Objective: a mean nearest-neighbour distance of 2.4534 Å ± 0.0020 Å for Fe4Co2NiPt (Cmmm), reached by adjusting the strain along [001] under uniaxial stress. Method: PBEsol, run in VASP. The available settings are limited to -3, -1.5, 0, +1.5 and +3 %, and no runs are possible in between.

The initial calculation is made at 0 % and returns 2.4638 Å. Too high. With one point the trend is unknown, so -1.5 % is tried next, giving 2.4655 Å. The step was in the wrong direction. A run at +3 %, on the other side, returns 2.4404 Å. With the target bracketed by 0 % and +3 %, the intermediate setting +1.5 % is chosen. It gives 2.4541 Å. The search ends here, since the result is close enough to the target. Total: four runs.

The runs described above are listed below in the order in which they were carried out.

```
strain (%),mean nearest-neighbour distance (Å)
0,2.4638
-1.5,2.4655
3,2.4404
1.5,2.4541
```